At which biaxial strain in the (001) plane the density of Zn2CdHgTe4 (Cm) comes to 6.378 g/cm³, within 0.007 g/cm³, is settled here by calculations with Stillinger-Weber in LAMMPS 22 Jul 2025. Only the settings -1, -0.5, 0, +0.5 and +1 % were available for the runs.

First, 0 % is tried, giving 6.399 g/cm³. It is known that stretching a crystal usually lowers its density. With the present value too high, the next run therefore uses +0.5 %, which yields 6.366 g/cm³. Between the neighbouring settings 0 % and +0.5 %, the results bracket the target of 6.378 g/cm³ without either falling inside the tolerance. The search therefore finds no suitable setting. Closest is +0.5 %, which gives 6.366 g/cm³, and a straight line between the two results meets the target at about +0.32 %.